A search over the biaxial strain in the (0001) plane for the phonon-limited electron mobility at 300 K of Al2InN3 (P3m1)

Using PBEsol as run in Quantum ESPRESSO 7.5, calculations are performed for Al2InN3 (P3m1) at several values of the biaxial strain in the (0001) plane until its phonon-limited electron mobility at 300 K lies within 20.0 cm²/(V s) of 982.6 cm²/(V s). The mobility also draws on other calculations: HSE06 bands from VASP, and GGA electron–phonon couplings from Quantum ESPRESSO. Only the settings -3, -1.5, 0, +1.5 and +3 % are available for the runs.

The first calculation, at +1.5 %, gives 911.9 cm²/(V s). The value lies below the target. Since one run alone does not indicate the direction to take, a second calculation is done at 0 %, which gives 788.0 cm²/(V s).

Drawing a straight line through the last two runs places the target near +2.4 %. The closest setting that can be used is +3 %, and there the result is 988.1 cm²/(V s). This result lies close enough to the target, so no further runs are needed.